To find the biaxial strain in the (0001) plane at which YGa3O6 (R3) has a mean nearest-neighbour distance of 1.966 Å (within 0.001 Å), calculations were run with MACE-MPA-0 using MACE. The settings covered by the runs are -3, -2, -1 and 0 %. No other settings can be checked with this data.

Starting at 0 %, the calculation gives 1.984 Å.

At this point the value is too high. The search continues on the side given by the fact that stretching a crystal usually moves its atoms apart, which leads to −1 % and a result of 1.975 Å.

The last two runs define a straight line that meets the target at about −2.0 %. The nearest setting available is −2 %, where the calculation gives 1.966 Å.

This is within the tolerance, and the search ends after three runs.